Which biaxial strain in the (0001) plane brings the in-plane stress of BN (P6_3/mmc) to 16.3 GPa? We accept anything within 2.0 GPa. To find out, we run GFN1-xTB in tblite. Nothing between the listed points is computed. The available settings are -1.5, -0.75, +0.75 and +1.5 %.

First try: −0.75 %. That gives −8.4 GPa. The value came out too low. What we know is that more stretching needs more tensile stress. So +0.75 % is the sensible next step. It gives 7.8 GPa. The last two runs define a straight line. That line reaches the target around +1.54 %. So we go to +1.5 %, which gives 15.0 GPa. This meets the target 16.3 GPa within the tolerance. No more runs are needed.